# Which of the crystals that contain aluminium has the wanted bulk modulus

Among 14 crystals that contain aluminium, one with a bulk modulus of 178.1 GPa, within 6.0 GPa, is wanted. Calculations with PET-OMat-S in UPET 0.3.1 treat one candidate at a time. Previous calculations supply the volume per atom for all candidates. They are listed below.

<table>
<tr><th>candidate</th><th>volume per atom (Å³)</th></tr>
<tr><td>ZrHfAlPt (F-43m)</td><td>18.42</td></tr>
<tr><td>Al2B2AsP3 (Amm2)</td><td>16.64</td></tr>
<tr><td>Al5As4P (Imm2)</td><td>22.98</td></tr>
<tr><td>Al6Cu3PtRu2 (P4/mmm)</td><td>13.64</td></tr>
<tr><td>AlFeAs2O6 (R3m)</td><td>12.54</td></tr>
<tr><td>Y2ScAlIn4N8 (P3m1)</td><td>15.78</td></tr>
<tr><td>Al5Rh4Ir (P4/m)</td><td>13.55</td></tr>
<tr><td>AlGa3Sb2As2 (P3m1)</td><td>26.99</td></tr>
<tr><td>Al4SbAs2P (Amm2)</td><td>24.43</td></tr>
<tr><td>AlGa2In2Sb5 (I-4m2)</td><td>32.58</td></tr>
<tr><td>LaAlO3 (R-3c)</td><td>11.14</td></tr>
<tr><td>Sc3Al2InN6 (P31m)</td><td>13.33</td></tr>
<tr><td>Sc3AlN4 (Cmmm)</td><td>10.83</td></tr>
<tr><td>Sc3AlIn2N6 (C2/m)</td><td>11.56</td></tr>
</table>

Among crystals that contain aluminium, a larger volume per atom has in earlier results mostly gone together with a lower bulk modulus. The search draws on this tendency.

A first calculation for Sc3AlN4 gives a bulk modulus of 206.2 GPa. The next candidate, Al6Cu3PtRu2, has a larger volume per atom of 13.64 Å³, since the last result was too high. It gives 149.5 GPa. By a linear estimate from the last two results, the target corresponds to a volume per atom near 12.22 Å³. The closest remaining candidate is AlFeAs2O6 (12.54 Å³), which yields 90.3 GPa. The result for AlFeAs2O6 moved away from the target, against the rule of thumb. The volume per atom is evidently not all that counts. The search continues. Since the value is too low, the next candidate should have a smaller volume per atom. For LaAlO3 (11.14 Å³), the result is 180.6 GPa. This value is close enough to the target of 178.1 GPa. The search among the crystals ends here.